The task: find the share of P replaced by As at which MgP4 (P2_1/c) has a lattice parameter a of 5.3264 Å, within 0.0100 Å. We use HSE06 in VASP for each run. Keep the available settings in mind. They are 0, 12.5, 50, 75 and 100 %, and nothing in between.

We start at 100 %. The result is 5.3683 Å. Since the first setting was at the end of the list and gave a value that is too high, the remaining settings all lie on one side. We take 75 %. The result is 5.3234 Å.

This is close enough to the target of 5.3264 Å, and we stop after two runs. Between the runs, interpolation gives about 76.7 % for exactly 5.3264 Å.